At which biaxial strain in the (0001) plane does the minimum direct gap of Sc2AlBiO6 (R3) reach 2.95 eV, to within 0.02 eV? We answer this with PBE calculations in SIESTA 5.4.2. Structure relaxation had been done separately, with PBEsol. The set of possible settings is limited to -2, -1, 0, +1 and +2 %.

Starting at 0 %, we get 2.76 eV.

We are below the target and cannot yet tell which way to move, so we run at +1 %. The result is 2.66 eV.

A linear estimate from the last two runs puts the target near −1.9 %. We run at −2 %, the closest setting available, and get 2.95 eV.

This is within the tolerance, so the search ends here.